# Band gap of BP (wurtzite) as a function of pressure

Sought: the pressure that gives BP (wurtzite) a band gap of 0.41 eV, within 0.02 eV. All runs were made with PBEsol in VASP. No settings other than 0, 4, 8 and 16 GPa were considered in the calculations.

At 0 GPa, the first run yields 0.82 eV. A value that was too high was obtained in the first run, which used one of the two extreme settings. The remaining candidates all lay on one side, and 4 GPa was taken next. The result was 0.71 eV. The target is estimated at about 14.9 GPa by a straight line through the two latest runs. The nearest setting that can be used is 16 GPa, and it gives 0.42 eV. The target 0.41 eV is thereby reached within the tolerance, and no further runs were made.